We search for the pressure that brings the band gap of MgZnO2 (P3m1) to 1.775 eV within 0.009 eV, using PBEsol in VASP. Runs are available at 0, 2.5, 5 and 10 GPa and at no other setting.

At 0 GPa, the first calculation yields 1.692 eV. The opening run at the edge of the range returns a value below the target. That leaves settings on one side only, and 2.5 GPa comes next, with a result of 1.738 eV. A straight line through the two latest points meets the target near 4.5 GPa. At 5 GPa, the closest available setting, we obtain 1.781 eV. The result lies within the tolerance, which ends the search after three runs.

All runs described so far appear below, listed in the order of execution.

| pressure (GPa) | band gap (eV) |
|---|---|
| 0 | 1.692 |
| 2.5 | 1.738 |
| 5 | 1.781 |